**Finding the pressure that gives GaAlN2 (R3m) a desired lattice parameter a**

The question here is at which pressure the lattice parameter a of GaAlN2 (R3m) reaches 3.133 Å, within 0.002 Å. Calculations with PBEsol in VASP are used to answer it. Calculations are available only at the following settings: 0, 1.5, 3 and 4.5 GPa.

We begin at 0 GPa and obtain 3.138 Å. The value so far is too high. Since pressure usually shortens the lattice parameters, the next setting to try is 3 GPa, which gives 3.123 Å.

A straight line through the last two runs reaches the target at about 1.0 GPa. The nearest available setting is 1.5 GPa, which gives 3.130 Å. No available setting reaches the target of 3.133 Å within the tolerance. The neighbouring settings 0 GPa and 1.5 GPa give results on either side of the target, but both fall outside it. The closest is 1.5 GPa, with 3.130 Å. A straight line between the two results would reach the target at about 0.9 GPa.

It is useful to see these runs side by side, so the table below repeats each of them in the order in which it was made.

| pressure (GPa) | a (Å) |
|---|---|
| 0 | 3.138 |
| 3 | 3.123 |
| 1.5 | 3.130 |